Searching among crystals of four elements for a target minimum direct gap

Which of 11 crystals of four elements has a minimum direct gap of 2.318 eV, within 0.070 eV? To answer this, candidates are calculated one after another with rev-vdW-DF2 in CP2K. The mean nearest-neighbour distance of each candidate is known from earlier calculations and is listed in the table below.

```
candidate     structure  mean nearest-neighbour distance (Å)
CuCSN               R3m                               1.4809
ScInAsCl            R3m                               2.6407
NbReSe2S2            Cm                               2.4618
SrCaAsI            Pmm2                               2.9440
ZrPt2SnS8            P2                               2.4362
Ag2PbBiI           P3m1                               2.9894
Zn3Cd2SeS4          R3m                               2.4154
SiGe4PbN8          C2/m                               1.9638
In2Sb2Te3Se3         Cm                               2.8461
AlGaCdS4            I-4                               2.3187
Al3InSbP3          Pmm2                               2.4633
```

Earlier results for crystals of four elements show that those with a larger mean nearest-neighbour distance mostly have a smaller minimum direct gap. This was used to guide the choice of the next candidate.

The first candidate is SiGe4PbN8, and its minimum direct gap comes out as 0.521 eV. Too low, so a crystal with a smaller mean nearest-neighbour distance is tried: CuCSN, at 1.4809 Å, which gives 2.326 eV. The result matches the target of 2.318 eV within the tolerance, so this crystal is the one sought.